We calculate the band gap of 12 crystals that contain magnesium one by one with r2SCAN+D3(BJ) in VASP until one lands within 0.20 eV of 1.93 eV.

We already know the formation energy of each candidate from earlier calculations, listed here.

| candidate | formation energy (eV/atom) |
|---|---|
| MgZnSn2O6 (R3) | −2.09 |
| La3Mg (Cu3Au type) | −0.04 |
| MgSn5O6 (Cm) | −1.61 |
| CaMg2Bi2 (P-3m1) | −0.68 |
| MgH2O2 (P-3m1) | −1.93 |
| MgO (rock salt) | −3.11 |
| Mg2PCl (R3m) | −1.01 |
| Li2MgCdF6 (P4/mmm) | −2.81 |
| MgSe2 (Pa-3) | −1.02 |
| Mg2ZnAs2 (P3m1) | −0.61 |
| Mg3Cu2Cl2O4 (I4/mmm) | −1.66 |
| Mg3HgSe2S2 (Cmm2) | −1.23 |

For crystals that contain magnesium, earlier results link a higher formation energy to a smaller band gap in most cases, and the search follows this trend.

1. First, MgH2O2 yields 5.37 eV.
2. Above target. Next comes La3Mg, with a higher formation energy (−0.04 eV/atom), and the result is 0.00 eV.
3. Fitting a straight line to the last two points gives a formation energy of roughly −0.72 eV/atom. Of the remaining crystals, CaMg2Bi2 comes closest at −0.68 eV/atom. It yields 1.04 eV.
4. From the last two results, a linear estimate gives a formation energy of about −1.23 eV/atom. The closest candidate left is Mg3HgSe2S2 (−1.23 eV/atom), which gives 1.99 eV.

That value meets the target, which identifies this crystal and ends the search.